Among 12 crystals of space group R3, the aim is a bulk modulus of 49 GPa within 7 GPa. Candidates are calculated one after another with PET-OMat-S+D3(BJ) in UPET 0.3.1. From earlier calculations, the mean nearest-neighbour distance of every candidate is already known, as listed below.

```
candidate      mean nearest-neighbour distance (Å)
TiPbBr6                                      2.579
AlGa4InSb6                                   2.670
Sn3Se4S2                                     2.656
Sr2CaGa3Si3H3                                2.089
LuScCl6                                      2.508
AlIn3S6                                      2.465
VAl3O6                                       1.880
Ru4SiGe3                                     2.426
Sr2CaGa3Sn3H3                                2.169
TiPbI6                                       2.811
SnPbBr6                                      2.697
TiPbCl6                                      2.414
```

For crystals of space group R3, earlier results point to a trend: a larger mean nearest-neighbour distance mostly comes with a lower bulk modulus. The choice of candidates follows it. The first candidate is TiPbCl6, with a bulk modulus of 13 GPa. This is too low, so a crystal with a smaller mean nearest-neighbour distance comes next: Sr2CaGa3Sn3H3, whose mean nearest-neighbour distance is 2.169 Å. It gives 46 GPa. That is close enough to 49 GPa, so the search stops after two runs.